Among 12 crystals that contain calcium, a crystal with a mean nearest-neighbour distance of 1.9954 Å within 0.0400 Å is sought. The mean nearest-neighbour distance is calculated for one candidate at a time, with r2SCAN in the unnamed code. Each candidate is listed below with its known mean atomic mass.

| candidate | mean atomic mass (u) |
|---|---|
| Ca2Ti2S5O (Fmm2) | 35.22 |
| CaO (rock salt) | 28.04 |
| Sr2CaV2O7 (Amm2) | 35.77 |
| BaCaTi2O6 (Pmm2) | 36.91 |
| Ca3V2O7 (I4/mmm) | 27.84 |
| Ca3InO (Pm-3m) | 50.21 |
| CaCdO2 (P4/nmm) | 46.12 |
| CaSO4 (Cmcm) | 22.69 |
| Ca2C (antifluorite) | 30.72 |
| CaTiS3 (I4/mcm) | 36.83 |
| CaMgC2O6 (R-3) | 18.44 |
| Sr3Ca3V4O14 (Cmmm) | 33.79 |

Earlier results for crystals that contain calcium show that those with a higher mean atomic mass mostly have a larger mean nearest-neighbour distance. For crystals that contain calcium, this is used to guide the choice. Calculation of the first candidate, Ca3InO, yields 2.6332 Å. A lower mean atomic mass is sought because the last value is too high. The candidate Sr2CaV2O7 (35.77 u) is taken and gives 2.0618 Å. A straight line through the last two results puts the target at a mean atomic mass of about 34.09 u. Of the remaining candidates, Sr3Ca3V4O14 comes nearest (33.79 u) and gives 2.0481 Å. From a straight line through the two most recent points, a mean atomic mass of about 26.17 u is expected to meet the target. Among those left, Ca3V2O7 (27.84 u) is nearest, and its result is 2.0138 Å. The crystal sought is thereby found, and no further candidates are examined.